Goal: find the biaxial strain in the (110) plane that gives TaC (rock salt) a maximum zone-centre phonon frequency without LO shift of 586.1 cm⁻¹, to within 3.0 cm⁻¹. Method: r2SCAN in VASP. Runs are possible only at -1.5, -1, -0.5 and 0 %.

First run: 0 %. Result: 534.1 cm⁻¹. As the first run was made at an end of the range and fell short, there is just one direction left to explore. Trying −0.5 % gives 551.0 cm⁻¹. A straight line through the last two runs reaches the target at about −1.54 %. The nearest available setting is −1.5 %. It gives 585.0 cm⁻¹. The tolerance is met, and no further run is needed.